Calculations with PBEsol in Quantum ESPRESSO 7.5 were performed for one candidate at a time, in order to identify among 14 crystals of space group P-43m that contain arsenic one whose Debye temperature is 204 K, within 20 K.

The mean nearest-neighbour distance of each candidate, as known from earlier calculations, is listed in the following table.

```json
[
  {"candidate": "AlIn3As4", "mean nearest-neighbour distance (Å)": 2.536},
  {"candidate": "Al4AsP3", "mean nearest-neighbour distance (Å)": 2.383},
  {"candidate": "Mg4Ag4Sb3As", "mean nearest-neighbour distance (Å)": 2.754},
  {"candidate": "Ga4As3P", "mean nearest-neighbour distance (Å)": 2.404},
  {"candidate": "B4As3N", "mean nearest-neighbour distance (Å)": 1.835},
  {"candidate": "Nb4Fe4SbAs3", "mean nearest-neighbour distance (Å)": 2.457},
  {"candidate": "Ga4SbAs3", "mean nearest-neighbour distance (Å)": 2.489},
  {"candidate": "Nb4Fe4Sb3As", "mean nearest-neighbour distance (Å)": 2.510},
  {"candidate": "GaAl3As4", "mean nearest-neighbour distance (Å)": 2.457},
  {"candidate": "Al3InAs4", "mean nearest-neighbour distance (Å)": 2.486},
  {"candidate": "In3BAs4", "mean nearest-neighbour distance (Å)": 2.330},
  {"candidate": "B4SbAs3", "mean nearest-neighbour distance (Å)": 2.108},
  {"candidate": "B4AsN3", "mean nearest-neighbour distance (Å)": 1.688},
  {"candidate": "Al4As3P", "mean nearest-neighbour distance (Å)": 2.414}
]
```

Among crystals of space group P-43m that contain arsenic, a larger mean nearest-neighbour distance has been found in earlier results to go mostly with a lower Debye temperature, and the choice of candidates was guided accordingly. For AlIn3As4, the first candidate, the calculation gave 263 K. A crystal with a larger mean nearest-neighbour distance was needed after this high value, and Mg4Ag4Sb3As, at 2.754 Å, was calculated, giving 203 K. The search was accordingly concluded, this crystal being the one that was looked for.